Target: a minimum direct gap of 2.348 eV for AlInAsP (R3m), within 0.040 eV. The setting to vary is the thickness of a film with (11-20) faces. All runs use r2SCAN+rVV10 in the unnamed plane-wave code. The crystal structures were relaxed beforehand with PBEsol. Only 4.1, 8.1, 12.2 and 16.3 Å can be used. Other settings are not available for runs.

First run: at 12.2 Å, the value is 1.683 eV. Too low so far. To find the direction, the next run is at 8.1 Å. The result is 1.909 eV.

The last step went the right way. It did not go far enough. The next run is at 4.1 Å. It gives 2.335 eV. The target is met. The search ends here, after three runs.

This table repeats each run described above. The rows keep the original order.

\begin{tabular}{lr}
\hline
thickness (Å) & minimum direct gap (eV) \\
\hline
12.2 & 1.683 \\
8.1 & 1.909 \\
4.1 & 2.335 \\
\hline
\end{tabular}